Among 13 crystals of four elements, I wanted to find one with a maximum zone-centre phonon frequency without LO shift of 550.5 cm⁻¹, allowing 30.0 cm⁻¹. Rather than calculating all of them, I computed the maximum zone-centre phonon frequency without LO shift with PBEsol in CP2K for one candidate after another.

From earlier calculations, the mean nearest-neighbour distance of each candidate is already known. I list these values in the following table.

| candidate | structure | mean nearest-neighbour distance (Å) |
|---|---|---|
| Zn4TeSeS2 | P3m1 | 2.3951 |
| GaSb2As2P | Imm2 | 2.5134 |
| CsIn2Ag2As3 | P-4m2 | 2.8123 |
| TaNbPC | P-6m2 | 2.3126 |
| ScGa2InSe6 | P-3m1 | 2.5765 |
| BaPbPBr | Pmm2 | 2.9182 |
| WSi3Pb3O12 | R3 | 1.7856 |
| Ni3RuSi3Ge | R3 | 2.3807 |
| ZrNbCN | P4/mmm | 2.2561 |
| Al2GaInSe6 | P-3m1 | 2.5394 |
| TaPbNO2 | P4/mmm | 2.1805 |
| Sr2TiIrO6 | I4/m | 2.1025 |
| SiGeSnO6 | P2 | 1.7040 |

To choose among the candidates, I rely on a trend seen in earlier results for crystals of four elements: where the mean nearest-neighbour distance is larger, the maximum zone-centre phonon frequency without LO shift is mostly lower.

I began with Ni3RuSi3Ge, for which the maximum zone-centre phonon frequency without LO shift comes out as 390.2 cm⁻¹.

Too low. The next choice is therefore TaPbNO2, with a smaller mean nearest-neighbour distance of 2.1805 Å. Its result is 564.3 cm⁻¹.

This crystal is the one sought, and two runs were enough to find it.